GaAl3N4 (P3m1), uniaxial stress. Want 5.13 GPa, within 0.50 GPa. Will scan strain along [0001] under uniaxial stress. WC calculations in SIESTA. We can compute at -1.6, -0.8, +0.8 and +1.6 % and at no other settings.

Initial setting +0.8 %. Got 2.66 GPa.

Value too low at this point. More stretching needs more tensile stress, so we try +1.6 % next. The run gives 5.35 GPa.

This is within the tolerance of the target. The search ends.

Between the runs, 5.13 GPa is reached at about +1.535 % by interpolation.